### Finding the thickness of a film with (110) faces that gives ZnS (zinc blende) the wanted electron affinity

The question is at which thickness of a film with (110) faces the electron affinity of ZnS (zinc blende) reaches 3.66 eV, within 0.02 eV. I answer it with PBE calculations in PySCF 2.15.1. I did not relax the structures in this step. They had been relaxed with PBEsol beforehand. The settings open to me are 3.8, 7.6, 11.4 and 15.2 Å. Nothing in between can be run.

A first calculation at 11.4 Å yields 3.62 eV. The value is below the target. With only one point I cannot tell which way to move, so I ran a second calculation at 3.8 Å, which gives 3.19 eV. The change went the wrong way, so the next setting is 15.2 Å, on the opposite side. It yields 3.67 eV. That is within tolerance, so I stopped there.